## Exercise: screening crystals that contain ruthenium for a target density of states near the Fermi level

Exercise: search 12 crystals that contain ruthenium for a density of states near the Fermi level of 0.55 states/eV per atom. The tolerance is 0.03 states/eV per atom. We calculate one candidate at a time with PBE in GPAW. The geometries used here come from an earlier relaxation with PBEsol. The table below gives the known mean atomic mass of every candidate.

| candidate | mean atomic mass (u) |
|---|---|
| YRu3Si2 (P6/mmm) | 75 |
| RuMo3N4 (P-6m2) | 56 |
| SrRuO3 (I4/mcm) | 47 |
| TaAlNiRu (P4mm) | 92 |
| NiPt2RuSi4 (Pm) | 83 |
| IrRuGe (P4/nmm) | 122 |
| TiRu2BiO6 (R3) | 55 |
| AlNiRu2 (F-43m) | 72 |
| IrRuSi2 (P2_1) | 87 |
| AlRuSb2O6 (C2/m) | 47 |
| RuWN2 (P3m1) | 78 |
| BaSrRu2O6 (Amm2) | 52 |

Earlier results for crystals that contain ruthenium show a trend. Those with a higher mean atomic mass mostly have a higher density of states near the Fermi level. We use this to guide the choice.

We start with IrRuGe. The calculation gives 1.39 states/eV per atom. The last result lies above the target. We pick RuMo3N4, since its mean atomic mass of 56 u is lower. Its result is 0.54 states/eV per atom. The value matches the target within the tolerance. This crystal is the one sought, found after two runs.